Target formation energy: -0.374 eV/atom, within 0.030 eV/atom. Candidates: 16 crystals that contain antimony. Calculated one by one, r2SCAN, GPAW. Candidates and their mean atomic mass, known in advance:

| candidate | structure | mean atomic mass (u) |
|---|---|---|
| WMoSb2P2 | Cm | 97.5 |
| GaIn2Sb2As | P3m1 | 103.0 |
| FeSbO3 | R3m | 45.1 |
| CaZnGeSb2 | P-6m2 | 84.3 |
| AlGa2Sb3 | Cc | 88.6 |
| Mg3Sb2 | Pn-3m | 63.3 |
| Al3GaSb4 | Pm | 79.7 |
| Al2InSbAs2 | I-4m2 | 73.4 |
| Ga3SbAs4 | P3m1 | 78.8 |
| AlGaBi2Sb4 | I-42m | 125.2 |
| InGeSnSb3Te8 | Pm | 120.9 |
| AlIn6Sb2As5 | Cm | 95.3 |
| GaBSbAs | R3m | 69.3 |
| CaZrNi2Sb2 | R3m | 82.0 |
| Li4AgAuSb2 | P-4m2 | 72.0 |
| Ga4InSb5 | I-4 | 100.3 |

Among crystals that contain antimony, earlier results link a higher mean atomic mass to a higher formation energy in most cases. The choice follows this.

Started with WMoSb2P2. Got -0.080 eV/atom. The value is too high. With a lower mean atomic mass of 79.7 u, Al3GaSb4 is next and gives -0.259 eV/atom. Linear estimate for mean atomic mass: 68.3 u. GaBSbAs is closest among those left, with 69.3 u. Value -0.025 eV/atom. Wrong direction with GaBSbAs, despite its mean atomic mass. Keep searching. Over target, so lower mean atomic mass next. Candidate FeSbO3, mean atomic mass 45.1 u. Result: -1.462 eV/atom. From the last two results, a straight line points to a mean atomic mass of about 63.4 u. Ran Mg3Sb2 (63.3 u): -0.391 eV/atom. This is the one. We stop here.